Search over the biaxial strain in the (0001) plane for YAlN2 (P3m1), target mean nearest-neighbour distance 1.9602 Å, tolerance 0.0008 Å. Method LDA, program VASP. The calculations can be done at -2, -1, 0, +1 and +2 % and at no other settings.

Starting at 0 %, the result is 1.9641 Å. Value too high at this point. Because stretching a crystal usually moves its atoms apart, the correction points toward -2 %. Run at -2 %: 1.9567 Å. A linear estimate gives about -1.1 %. Run at -1 %, nearest possible: 1.9604 Å. The target was 1.9602 Å, and this result is within tolerance. Done.